Which of 12 crystals that contain rubidium reaches a formation energy of -3.3967 eV/atom, to within 0.0800 eV/atom? Candidates are calculated in turn with PBEsol in the unnamed plane-wave code. Earlier calculations give the volume per atom of each candidate, listed in the table below.

```
candidate                  volume per atom (Å³)
Rb2AgPdF6 (Fm-3m)                          16.1
RbBiTe2 (P6_3/mmc)                         37.7
ThRbCuS3 (Cmcm)                            25.5
RbZnF3 (cubic perovskite)                  13.8
RbNaBi2F8 (P2/m)                           16.7
RbK5F6 (C2/m)                              19.2
RbTe2Se6 (R-3m)                            33.8
Cs3Rb3IBr2Cl3 (Cmm2)                       35.0
Rb2SnCl6 (Fm-3m)                           28.6
RbKAl2F8 (Cmmm)                            13.5
RbBiO2 (R-3m)                              18.3
CsRbPb2Br6 (Pmn2_1)                        35.7
```

Among crystals that contain rubidium, a larger volume per atom mostly goes with a higher formation energy, according to earlier results. The search uses this trend to pick the next candidate. The search opens with ThRbCuS3, at -1.5067 eV/atom. With the result above the target, the search moves to a smaller volume per atom and takes RbKAl2F8 (13.5 Å³), which gives -3.3652 eV/atom. This crystal meets the target of -3.3967 eV/atom, so the search ends after two runs.